Among 11 crystals of space group P3m1, one with a mean nearest-neighbour distance of 2.52 Å, within 0.02 Å, was sought. Each candidate was calculated in turn with PET-OMat-S in UPET. The table below lists the known mean atomic mass of each candidate.

| candidate | mean atomic mass (u) |
|---|---|
| In2BSb2P | 86 |
| Ga5SbAs6 | 77 |
| HfSi3Ge2C2 | 54 |
| InNiAuPd | 119 |
| SiSn2C | 69 |
| MgPbSeS | 86 |
| ZnSiN2 | 30 |
| Al4GaInP6 | 40 |
| Li18Si3Pb5 | 48 |
| Al6Pt3Rh | 85 |
| Hg5PbS6 | 117 |

Among crystals of space group P3m1, earlier results had shown that the mean nearest-neighbour distance was mostly larger where the mean atomic mass was higher. The candidates were picked with this in mind.

First, Hg5PbS6 was calculated: 2.61 Å. Since the value exceeded the target, MgPbSeS, with its lower mean atomic mass of 86 u, was taken next, giving 2.60 Å. The result was too high. Next came Ga5SbAs6, with a lower mean atomic mass of 77 u, which gave 2.52 Å. This one fell within the tolerance and was taken as the result of the search for 2.52 Å.